**Search for the strain along [100] under uniaxial stress that gives LaYAl2O6 (I-42m) the wanted minimum direct gap**

The aim is to find the strain along [100] under uniaxial stress at which LaYAl2O6 (I-42m) has a minimum direct gap of 3.643 eV (within 0.007 eV), using PBEsol calculations carried out with SIESTA 5.4.2. Runs are restricted to -1.6, -0.8, 0, +0.8 and +1.6 %.

A value of 3.606 eV is obtained in the first run, at 0 %. To see which way to move from a value that is too low, the setting is changed to −1.6 %, where the result is 3.486 eV. Next, +0.8 % is chosen as the available setting nearest to +0.49 %, where a straight line through the last two results meets the target. It gives 3.622 eV. A further step in the same direction, to +1.6 %, gives 3.639 eV. With this value inside the tolerance, the search is complete.